The goal is an in-plane stress of 5.855 GPa for AlB2N3 (Cmc2_1), within 0.800 GPa. We vary the biaxial strain in the (010) plane and calculate with PBE in VASP 6.6.1. Calculations are available only at -1.6, -0.8, +0.8 and +1.6 %.

Run one uses +1.6 % and gives 8.279 GPa. Because more stretching needs more tensile stress, a result that is too high points to -0.8 %. That setting gives -4.471 GPa. Drawing a straight line through the last two results points to about +1.14 %. At the nearest setting, +0.8 %, the result is 4.257 GPa. Between the neighbouring settings +0.8 % and +1.6 %, the result passes through the target of 5.855 GPa. Neither setting is within the tolerance. The nearest result is 4.257 GPa at +0.8 %. By linear interpolation, the target would be reached at about +1.12 %.